**The share of Na replaced by Li that gives NaCl (rock salt) a chosen lattice parameter a**

The aim is to find the share of Na replaced by Li at which the lattice parameter a of NaCl (rock salt) reaches 5.7079 Å, within 0.0300 Å. Calculations with PBE in VASP answer this. Runs were possible only at the settings 0, 25, 50, 75 and 100 %.

The starting point is 50 %. It gives 5.4607 Å. The value is too low. A single run cannot show the trend, so we also run at 75 %. That gives 5.3176 Å. Fitting a straight line to the last two runs points to about 7 %. We take 0 % as the nearest option. The result is 5.6939 Å. The result falls within the tolerance. In total, the search took three runs.

The following table repeats each run from the text above in sequence.

```
share replaced (%)	a (Å)
50	5.4607
75	5.3176
0	5.6939
```